# Selection of a crystal with a given band gap from crystals of two elements

A band gap of 1.41 eV, within 0.04 eV, is looked for among 9 crystals of two elements. Candidates are calculated singly with LDA (VWN) in FLEUR. All structures had been relaxed beforehand, with HSE06.

The mean atomic mass is already known for each candidate and is listed below.

\begin{tabular}{lr}
\hline
candidate & mean atomic mass (u) \\
\hline
SnO2 (Fd-3m) & 50.2 \\
InI (Cmcm) & 120.9 \\
ZnTe (wurtzite) & 96.5 \\
GaN (zinc blende) & 41.9 \\
ZnO2 (Pa-3) & 32.5 \\
SnS (Pnma) & 75.4 \\
Ga2Te5 (I4/m) & 111.1 \\
CdTe (zinc blende) & 120.0 \\
InCl (Cmcm) & 75.1 \\
\hline
\end{tabular}

Previous calculations on crystals of two elements mostly show a smaller band gap for those with a higher mean atomic mass. The search was guided accordingly. For ZnO2, the first candidate, a band gap of 2.27 eV is calculated. The value lies above the target, and a candidate with a higher mean atomic mass is taken: SnS (75.4 u), which gives 0.90 eV. The linear estimate from the last two results is a mean atomic mass of about 59.4 u. The remaining candidate nearest to that is SnO2, at 50.2 u, and it gave 1.91 eV. With the result above the target, InCl is calculated next, as its mean atomic mass of 75.1 u is higher. This yields 1.39 eV. This crystal is therefore the one that was sought, and the search ends after four runs.